The objective was a density of 5.613 g/cm³ (tolerance 0.200 g/cm³) for Bi (R-3m), adjusted through the share of Bi replaced by As. Runs were done in SIESTA with PBEsol. The available runs covered 0, 12.5, 62.5, 87.5 and 100 %, and nothing in between or beyond.

The first run, at 87.5 %, gave 6.345 g/cm³.
This was too high. With only one run, the direction was not yet known, so a second run was made at 100 %. It gave 5.690 g/cm³.
The tolerance was met, and the search ended here.